We seek a crystal with an electronic permittivity of 4.16, within 0.10, among 13 crystals of four elements. Each candidate is calculated in turn with LDA, using VASP. Before these calculations, all structures had been relaxed with r2SCAN. Earlier calculations give the band gap of each candidate. The values are listed below.

| candidate | structure | band gap (eV) |
|---|---|---|
| Sr2TaAlO6 | Fm-3m | 3.548 |
| ScInW2O8 | P-3m1 | 3.283 |
| CaMgSn2O6 | R3 | 2.736 |
| Mg2ZnC3N6 | C2/m | 2.841 |
| Ba2CdSe2F2 | P-4m2 | 1.684 |
| Ti2SnPbO6 | I4mm | 1.038 |
| Mg2AlAgS4 | I-42m | 2.201 |
| CaGaAsO | P6_3mc | 1.498 |
| Sc2TiSnO7 | Cm | 4.061 |
| Ba2TaAlO6 | Fm-3m | 3.562 |
| BeCdSeS | Pmm2 | 1.367 |
| Ba2ZrTiO6 | Fm-3m | 2.272 |
| HfZnGa2N4 | I-42m | 2.199 |

Among crystals of four elements, a larger band gap mostly goes with a smaller value of the electronic permittivity, according to earlier results. The search uses this relation.

First, CaGaAsO is examined. Its electronic permittivity is 8.66.

This result is too high. A crystal with a larger band gap is taken next. This is Sc2TiSnO7, with a band gap of 4.061 eV, and it gives 4.19.

This crystal meets the target of 4.16 within the tolerance. Two runs were needed in total.